Here we search 14 silicon-doped crystals for a maximum gap near the Fermi level of 0.988 eV within 0.200 eV. We run PBEsol calculations in VASP 6.6.1, one candidate after the other.

Earlier calculations provide the distance to the site's neighbours for all candidates, listed here.

| candidate | crystal structure | defect | mean distance to neighbours (Å) |
|---|---|---|---|
| ScAlO3 | R32 | Si-doped, cell of 40 atoms | 1.841 |
| MoPO5 | P4/n | Si-doped, cell of 28 atoms | 1.620 |
| Al3SbAsP | P3m1 | Si-doped, +2.4% biaxial strain in the (0001) plane, cell of 24 atoms | 2.454 |
| Li2AlGaO4 | C2/m | Si-doped, cell of 32 atoms | 1.825 |
| AlIn3As4 | P-43m | Si-doped, cell of 32 atoms | 2.528 |
| Al3Ga2InN6 | P3m1 | Si-doped, cell of 36 atoms | 2.355 |
| Al4InSb5 | R3m | Si-doped, cell of 30 atoms | 2.463 |
| Al2GaN3 | Cmc2_1 | Si-doped, cell of 24 atoms | 1.777 |
| ZrHf3O8 | Pmm2 | Si-doped, cell of 24 atoms | 1.690 |
| AlInO3 | R32 | Si-doped, cell of 40 atoms | 1.836 |
| AlGa2Sb2As | Imm2 | Si-doped, cell of 30 atoms | 2.547 |
| Ga5InN6 | P3m1 | Si-doped, cell of 36 atoms | 1.793 |
| YScGaN3 | P3m1 | Si-doped, cell of 24 atoms | 2.051 |
| Ga2O3 | C2/m | Si-doped, cell of 30 atoms | 1.666 |

Earlier results for silicon-doped crystals show that those with a larger distance to the site's neighbours mostly have a smaller maximum gap near the Fermi level. We use this to guide the choice. Our first calculation is for Si-doped Al3SbAsP, with a result of 0.536 eV. That is too low, so we turn to a crystal with a smaller distance to the site's neighbours: Si-doped Al3Ga2InN6, with 2.355 Å. It gives 1.061 eV. This crystal is the one we were looking for, since its result lies within the tolerance of the target.